It was to be found at which biaxial strain in the (001) plane the density of In5Sb2As2P (Imm2) comes to 5.078 g/cm³, within 0.010 g/cm³. For this, calculations were run with PBE in CP2K. No runs can be made at settings other than -1.5, 0, +1.5 and +3 %.

The first run, at 0 %, gave 5.211 g/cm³. Because the result so far was too high and stretching a crystal usually lowers its density, +3 % was chosen next. It gave 5.075 g/cm³. The target of 5.078 g/cm³ is met within the tolerance, so no further runs were needed. From interpolation between the runs, about +2.93 % would be needed for exactly 5.078 g/cm³.